The aim is to find, among 14 films that contain mercury, one with an electron affinity of 5.929 eV within 0.040 eV. Candidates are calculated one by one using PBEsol in GPAW 26.7.0. Values of mean nearest-neighbour distance from earlier calculations are available for all candidates:

```
candidate,crystal structure,film,mean nearest-neighbour distance (Å)
ZnHgS2(11-20),P3m1,5.9 Å,2.323
Hg2TeSe(110),Pmc2_1,3.9 Å,2.636
CsYHgSe3(110),Cmcm,8.1 Å,2.778
TlHgSe(001),–,"7 Å, Tl at the surface",2.912
HgCdTe2(11-20),P3m1,4.6 Å,2.726
Hg2TeS(11-20),P3m1,6.6 Å,2.569
ZnHg2Te2Se(100),Imm2,4.4 Å,2.572
Hg3Te2Se(11-20),P3m1,4.5 Å,2.670
Cd5HgTe3Se3(010),Cm,13.4 Å,2.647
HgZnTe2(11-20),R3m,6.7 Å,2.638
HgSe(11-20),wurtzite,6.5 Å,2.605
Zn2HgTe2Se(11-20),P3m1,8.6 Å,2.547
CaHgF4(100),Cmmm,10.9 Å,2.235
ZnCdHgTe3(010),Imm2,4.5 Å,2.655
```

In earlier results for films that contain mercury, crystals whose mean nearest-neighbour distance is larger mostly have an electron affinity that is smaller. This trend steers the search.

1. The search starts with TlHgSe(001). Its electron affinity comes out at 3.826 eV.
2. As the value falls short of the target, a crystal with a smaller mean nearest-neighbour distance is chosen next. This is CaHgF4(100), at 2.235 Å, and the result is 5.956 eV.

The result for CaHgF4(100), 5.956 eV, lies close enough to 5.929 eV, and the search ends after two runs.